Which strain along [0001] under uniaxial stress gives Sc (hcp) the desired c-axis phonon-limited resistivity at 300 K

The goal is a c-axis phonon-limited resistivity at 300 K of 21.6 μΩ cm for Sc (hcp), within 0.3 μΩ cm. We vary the strain along [0001] under uniaxial stress and calculate with PBEsol in the unnamed plane-wave code. Calculations are available only at -4.5, -3, -1.5 and 0 %.

At 0 %, the result is 24.8 μΩ cm. The search began at an end of the available settings. That result exceeds the target. The next candidate is -3 %, on the only side left. It yields 20.7 μΩ cm. The target lies between the results at -3 % and 0 %. The next run, at -1.5 %, gives 22.4 μΩ cm. Results for -3 % and -1.5 % enclose the target of 21.6 μΩ cm. These settings are neighbours, and both miss the tolerance. The best result is 22.4 μΩ cm, for -1.5 %. Interpolating linearly gives an estimate of about -2.2 %.